We search for the share of Sn replaced by Si that brings the mean nearest-neighbour distance of SnO2 (Pbcn) to 1.7725 Å within 0.0070 Å, using SevenNet-0+D3(BJ) in SevenNet. Runs are available at 0, 25, 75 and 100 % and at no other setting.

The first run, at 0 %, gives 2.0531 Å. With the first run at an end setting already too high, the search continues in the one direction left open. It tries 25 % and obtains 1.9102 Å.

The value moves toward the target without reaching it, so the next run goes further, to 100 %, and yields 1.7685 Å. With this the search reaches 1.7725 Å within the tolerance and stops.

The following table records all runs of this study in the sequence in which we perform them.

```
share replaced (%)  mean nearest-neighbour distance (Å)
0                                                2.0531
25                                               1.9102
100                                              1.7685
```